**Target mean nearest-neighbour distance for NbI2O (C2) and the strain along [001] under uniaxial stress that gets there**

We want the strain along [001] under uniaxial stress that brings the mean nearest-neighbour distance of NbI2O (C2) to 2.3636 Å, give or take 0.0008 Å. Calculations with MACE-MPA-0+D3(BJ), run in MACE 0.3.16, are used to find it. We can run at -3, -2, -1 and 0 % and at no other settings.

The first run, at 0 %, gives 2.3701 Å. Current result too high. Physically, stretching a crystal usually moves its atoms apart. That points towards -1 %, which returns 2.3635 Å. That is within the tolerance of the target, so the search stops here after two runs. Exactly 2.3636 Å would fall at about -0.98 %, interpolating between the runs.